### The thickness of a film with (11-20) faces required for a set electron affinity in MgZn3Se2S2 (P3m1)

For MgZn3Se2S2 (P3m1), the electron affinity depends on the thickness of a film with (11-20) faces. Using PBEsol+D3 in SIESTA, we search for the thickness of a film with (11-20) faces that gives 2.88 eV, within 0.03 eV. The crystal structures were relaxed beforehand with PBE. Consider only 4, 6, 8 and 10 Å, since runs at any other setting are not possible here.

The first run, at 8 Å, gives 3.37 eV. The first value lies above the target. A second run at 4 Å is needed to find the direction, and it yields 2.87 eV. The result is within the tolerance of the target value, so no further run is needed. The search took two runs.